The aim is to find the biaxial strain in the (001) plane that brings the in-plane stress of Ta2O5 (Pmmn) to 4.4 GPa within 0.5 GPa. We calculate this with PBE in VASP. We compute this quantity only at -1, -0.5, +0.5 and +1 %.

We start at -0.5 % and obtain -2.4 GPa. So far the value is too low. The known trend that more stretching needs more tensile stress points toward +0.5 %, and the run there produces 2.4 GPa.

A straight line through the last two runs reaches the target at about +0.92 %. The nearest available setting, +1 %, gives 4.7 GPa. This run satisfies the tolerance and completes the search.